Finding the pressure that gives TaNbCN (P3m1) a set density

At which pressure does the density of TaNbCN (P3m1) reach 11.662 g/cm³, within 0.020 g/cm³? PBE calculations in CP2K answer this. Calculations are limited to the settings 0, 2.5, 5 and 7.5 GPa.

We start at 7.5 GPa and obtain 11.708 g/cm³. So far the result is too high, and pressure raises the density. The search therefore moves to 2.5 GPa and obtains 11.535 g/cm³.

A straight line through the last two runs reaches the target near 6.2 GPa. The nearest available setting is 5 GPa, which gives 11.623 g/cm³. Result: no suitable setting. The target 11.662 g/cm³ falls between the results of the adjacent settings 5 GPa and 7.5 GPa, both outside the tolerance. Best is 5 GPa, with 11.623 g/cm³, and a linear estimate gives about 6.1 GPa.